The question to be answered is which of 11 crystals of space group Cm has a band gap of 1.054 eV, within 0.100 eV. The band gap is calculated for one candidate at a time with HSE06 in VASP. The calculations were performed on structures previously relaxed with PBEsol.

The following table gives the known mean atomic mass of every candidate.

| candidate | mean atomic mass (u) |
|---|---|
| NbVWO8 | 41 |
| TaNbP2 | 84 |
| Zn3Cd3Te2Se3S | 88 |
| GePbN2O | 65 |
| Cs3Rb5O4 | 74 |
| CdHgSn2Te4 | 133 |
| YAlGaN3 | 38 |
| Mg4TeSe3 | 58 |
| AlGa3In2As6 | 76 |
| AlIn2Sb2P | 89 |
| ScTaNbAlO8 | 39 |

Earlier results for crystals of space group Cm show that those with a higher mean atomic mass mostly have a smaller band gap. This is used to guide the choice of the next candidate.

1. A first calculation is made for TaNbP2, giving 0.000 eV.
2. A value below the target calls for a crystal with a lower mean atomic mass. The choice falls on GePbN2O (65 u), which yields 1.668 eV.
3. Drawing a straight line through the two most recent results places the target near a mean atomic mass of 72 u. The candidate closest to this is Cs3Rb5O4 (74 u), which yields 1.438 eV.
4. Since the result exceeds the target, the next candidate should have a higher mean atomic mass. AlGa3In2As6 is chosen (76 u), and 1.102 eV is obtained.

The crystal sought has thus been found, after four runs.